The aim is to find, among 12 crystals that contain gallium, a crystal whose band gap is 2.09 eV to within 0.05 eV. Candidates were calculated one after another using r2SCAN+D4 in VASP 6.6.1. The mean atomic mass is available for all candidates and is tabulated here.

| candidate | mean atomic mass (u) |
|---|---|
| GaB7N8 (Imm2) | 16.1 |
| Al4GaInAs6 (C222) | 61.8 |
| GaS (R-3m) | 50.9 |
| Ga2SeS (P-6m2) | 62.6 |
| Ga4Se3S (P3m1) | 68.5 |
| AlGaIn2As4 (Pmm2) | 78.3 |
| GaSb3Te2Se4 (Cm) | 100.6 |
| GaInS2 (P6_3mc) | 62.2 |
| Al7GaN8 (Pmm2) | 23.2 |
| GaBAs2 (P-4m2) | 57.6 |
| Ga2InP3 (P6_3mc) | 57.9 |
| GaAlSb2 (P-4m2) | 85.1 |

Within crystals that contain gallium, the mean atomic mass and the band gap have mostly moved in opposite directions in earlier results, those with a higher mean atomic mass having a smaller band gap. The next candidate is chosen accordingly.

A first calculation on GaInS2 yields 1.49 eV.

The value lies below the target. GaS, whose mean atomic mass is lower at 50.9 u, is therefore calculated next and gives 2.06 eV.

Since the value is within the tolerance, this crystal is identified as the one sought, and no further candidates need to be examined.